Runs with PBE in GPAW determine at which biaxial strain in the (0001) plane the Fermi velocity of NbVSiC (R3m) equals 3.37 ×10⁵ m/s, within 0.01 ×10⁵ m/s. For this question, the workflow performs runs at -1.5, -1, -0.5 and 0 % and at no intermediate setting.

We start at 0 % and obtain 3.44 ×10⁵ m/s.

Because the first run already sits at an extreme setting and its value is too high, the search can only move in one direction. The next run takes -1 % and yields 3.37 ×10⁵ m/s.

The target of 3.37 ×10⁵ m/s is met within the tolerance, so no further run is needed.